Using r2SCAN in VASP, the density was computed candidate by candidate to find, among 15 crystals that contain boron, one at 6.076 g/cm³ within 0.300 g/cm³.

The mean atomic mass, already known for every candidate, is listed in the following table.

```
candidate	structure	mean atomic mass (u)
Al3BP4	Cc	27.0
LuBO3	R-3c	46.8
Ga5BSb2N4	P3m1	54.9
AlB4As4N	R3m	38.4
TaW2B6	R-3m	68.2
B6AsP5	Cm	24.6
Sc2PbB2S7	R32	45.3
Ru2BC	R-3m	56.2
ZnGeB4	Pmmm	30.2
Sc4In2BN7	I4mm	37.0
Al4B3As6N	R3m	43.1
GaInBP3	Imm2	48.0
Na2AlBSe4	I-4	50.0
B2Se3	P3_121	51.7
AlIn2BSb4	Cm	94.3
```

Previous results on crystals that contain boron showed the mean atomic mass and the density mostly rising together, those with a higher mean atomic mass having a higher density. This guided the search.

The search started with Al3BP4 and obtained 2.478 g/cm³.

As the result was too low, Na2AlBSe4 followed, with a higher mean atomic mass of 50.0 u. It gave 3.626 g/cm³.

This result was too low, so a crystal with a higher mean atomic mass was taken next: TaW2B6, with 68.2 u, gave 12.668 g/cm³.

A linear estimate based on the last two results gave a mean atomic mass of about 54.9 u. The candidate Ga5BSb2N4, with 54.9 u, was closest and resulted in 5.920 g/cm³.

With 5.920 g/cm³, Ga5BSb2N4 satisfied the target, and the search ended after four runs.